This report tracks a search: we vary the share of P replaced by Sb for InP (zinc blende) until its shear modulus reaches 24.15 GPa within 0.60 GPa, calculating with r2SCAN in VASP 6.6.1. At present the workflow accepts just the settings 0, 25, 50, 75 and 100 %.

Our first run uses 100 % and returns 21.76 GPa. At the outermost setting the first run gives a value that is too low. The remaining candidates all lie on one side, and the next run, with 50 %, gives 26.48 GPa.

The last two runs define a straight line that meets the target at roughly 75 %. We take 75 %, the nearest available setting, and obtain 23.89 GPa. The result matches 24.15 GPa within the tolerance, and the search stops after three runs.